### Search for a specified longitudinal speed of sound in crystals of space group P4/mmm

This section identifies which of 14 crystals of space group P4/mmm reaches a longitudinal speed of sound of 5.80 km/s to within 0.10 km/s. Each candidate is calculated in turn with SevenNet-l3i5 in SevenNet 0.13.0.

The mean atomic mass of each candidate is already known and is listed below.

| candidate | mean atomic mass (u) |
|---|---|
| BaCaZr2O6 | 45.6 |
| Ce2TiAlO6 | 45.1 |
| Ba6GaBiO2 | 113.5 |
| RbLiTa2O6 | 55.0 |
| YCd4PO4 | 63.4 |
| V3Mo | 62.2 |
| Ba2TiNbO6 | 51.1 |
| Sr2AsF | 67.3 |
| Ba2HfPbO6 | 75.6 |
| Al2Ni9Ge | 54.6 |
| VCd2Ge | 87.1 |
| RbLaSn2O6 | 55.8 |
| Cs2TaNbO6 | 63.6 |
| ZrAl6W | 54.6 |

For crystals of space group P4/mmm, earlier results indicate that the longitudinal speed of sound is mostly lower where the mean atomic mass is higher. This trend guides the search.

The first candidate is BaCaZr2O6, with a calculated longitudinal speed of sound of 6.97 km/s. The value is too high. We therefore turn to V3Mo, whose mean atomic mass is higher at 62.2 u, and obtain 5.81 km/s. The search is thus complete after two runs, with this crystal as the result.